We are looking for an elastic constant C11 of 62.2 GPa, within 7.0 GPa, among 8 crystals that contain magnesium. The elastic constant C11 is calculated for one crystal at a time, with PBE+D3(BJ) in SIESTA. For each candidate, the formation energy is known from earlier calculations and is shown in the table.

```
candidate    structure  formation energy (eV/atom)
Mg2AsCl           P3m1                      -1.139
MgGeN2             R3m                      -0.553
MgZn3Te2S2        P3m1                      -0.675
MgZnCdHgTe4        I-4                      -0.358
MgZnHg2Te4         I-4                      -0.319
MgSiN2             R3m                      -1.050
MgSnN2             R3m                      -0.429
Mg2BiCl            R3m                      -0.627
```

Among crystals that contain magnesium, a higher formation energy has mostly gone with a lower elastic constant C11 in earlier results, which tells us where to look.

First up is MgZn3Te2S2, with a result of 82.8 GPa. That's above the target. Next is Mg2BiCl, whose formation energy is higher at -0.627 eV/atom, and it gives 63.3 GPa. The result is close enough, so the search can stop here with this crystal.